Locating the pressure that yields a desired mean nearest-neighbour distance for Si7GeC6 (Cm)

The aim is a mean nearest-neighbour distance of 1.8319 Å (tolerance 0.0020 Å) for Si7GeC6 (Cm), to be reached by varying the pressure. Calculations use r2SCAN in VASP 6.6.1. Only the settings 0, 2, 4 and 8 GPa are admissible for the calculations.

The search begins at 8 GPa, with a result of 1.8209 Å. The value obtained so far is too low. It is known that pressure usually brings the atoms closer together, so the search moves to 4 GPa and obtains 1.8329 Å. No further adjustment is required, as this result meets the tolerance. An interpolation between runs gives about 4.33 GPa for exactly 1.8319 Å.